Which of the crystals that contain copper meets a set mean nearest-neighbour distance

Which of 10 crystals that contain copper has a mean nearest-neighbour distance of 2.775 Å, within 0.010 Å? To answer this, PBE calculations in GPAW were run for one candidate at a time.

Known values of the mean atomic mass for the candidates were as follows.

| candidate | mean atomic mass (u) |
|---|---|
| InCu2Ag (P-6m2) | 87.45 |
| InCuPd (P3m1) | 94.93 |
| TiCoCuPd (P4mm) | 69.19 |
| CaCu5 (P6/mmm) | 59.63 |
| LiCu3 (I4/mmm) | 49.39 |
| CuAgIBr (R3m) | 94.56 |
| NiCuSn2 (P-3m1) | 89.91 |
| CsCuI3 (P6_3/mmc) | 115.43 |
| In2CuSn (P3m1) | 102.97 |
| InNiCu (P3m1) | 79.02 |

The search drew on earlier results for crystals that contain copper, in which a higher mean atomic mass mostly coincided with a larger mean nearest-neighbour distance.

1. Candidate 1, CsCuI3, gave a mean nearest-neighbour distance of 3.072 Å.
2. Since the value exceeded the target, InNiCu was chosen for its lower mean atomic mass of 79.02 u. Its result was 2.555 Å.
3. A linear estimate from the last two results placed the target near a mean atomic mass of 94.51 u. The closest candidate left was CuAgIBr, at 94.56 u, which gave 2.600 Å.
4. Since the value fell short of the target, In2CuSn was chosen for its higher mean atomic mass of 102.97 u. Its result was 2.878 Å.
5. A straight line through the last two results put the target at a mean atomic mass of about 99.85 u. Of the remaining candidates, InCuPd came nearest (94.93 u) and gave 2.668 Å.

Across five runs, the closest result was 2.878 Å, obtained for In2CuSn. The search rule and these results indicated that the wanted crystal should have a mean atomic mass between 94.93 u and 102.97 u. None of the untried candidates fell between these values, so the search ended without a match.